The aim is to find the biaxial strain in the (0001) plane that gives SiC (P6_3mc) a density of 3.31 g/cm³, to within 0.01 g/cm³. Runs with PBEsol in VASP 6.6.1 settle the question. Runs are available only at the following settings: -2.4, -1.6, -0.8 and 0 %.

A first run at −2.4 % yields 3.35 g/cm³. So far the result is too high. It is known that stretching a crystal usually lowers its density, which points the search toward −0.8 %. That run gives 3.26 g/cm³. A linear estimate based on the last two runs suggests −1.69 %. Since −1.6 % is the nearest setting available, that is where the next run goes. It gives 3.31 g/cm³. That falls within the tolerance, which completes the search in three runs.

The following table gathers every run described so far, listed in the order they were done.

\begin{tabular}{lr}
\hline
strain (\%) & density (g/cm³) \\
\hline
-2.4 & 3.35 \\
-0.8 & 3.26 \\
-1.6 & 3.31 \\
\hline
\end{tabular}